At which shear strain between [100] and [001] does the band gap of Al2AsP (P-4m2) come to 2.56 eV, within 0.01 eV? This is determined here with PBE0 calculations carried out in VASP 6.6.1. The crystal structures were not relaxed with the method used for the properties but, in a preceding step, with PBE. Only the settings 0, +1.8, +3.6 and +5.4 % are available for the runs.

The search begins at 0 %, where the result is 2.63 eV.

With the first run at an extreme setting and its value too high, all remaining choices lay on one side. Of these, +1.8 % was taken next. Its result was 2.56 eV. This is within the tolerance, and the search ends here after two runs.